## Selection of a crystal by electron affinity from films with (100) faces

The aim was to find which of 14 films with (100) faces had an electron affinity of 3.00 eV, within 0.08 eV. The electron affinity was calculated with LAK in VASP, one candidate at a time. The crystal structures had been relaxed beforehand with PBEsol.

The band gap of each candidate was known from earlier calculations and is listed in the table below.

```
candidate       crystal structure                     film  band gap (eV)
Al3InO6(100)                    –  12 Å, In at the surface           3.90
BaPbH2Cl2(100)                  –   9 Å, Pb at the surface           2.64
MgGe3SnO8(100)                  –  10 Å, Sn at the surface           4.00
NaZnP(100)                 P4/nmm                   12.0 Å           1.37
Zn5TeSeS3(100)               Imm2                    3.9 Å           2.21
GaInAs2(100)               Pmn2_1                    4.2 Å           1.89
HfWO4(100)                   P2_1                    9.8 Å           0.48
Al3BiAs2(100)               I-4m2                   10.4 Å           0.46
Hf2SeO3(100)                    –  10 Å, Se at the surface           1.30
ScInO3(100)                  C2/m                   11.5 Å           2.59
ZrHfO4(100)                  Pmmn                    7.1 Å           4.09
AlIn2Sb3(100)               I-4m2                    9.1 Å           1.01
AlB2N3(100)                 I-4m2                    8.1 Å           1.81
LiGaO2(100)                Pna2_1                   13.5 Å           2.57
```

Earlier results for films with (100) faces had shown that those with a larger band gap mostly had a smaller electron affinity. This guided the choice of candidates.

The search started with ScInO3(100), for which the result was 3.85 eV.

The value lay above the target. Al3InO6(100), with a larger band gap of 3.90 eV, was calculated next and gave 2.92 eV.

The result matched the target of 3.00 eV within the tolerance, so this crystal was the one sought.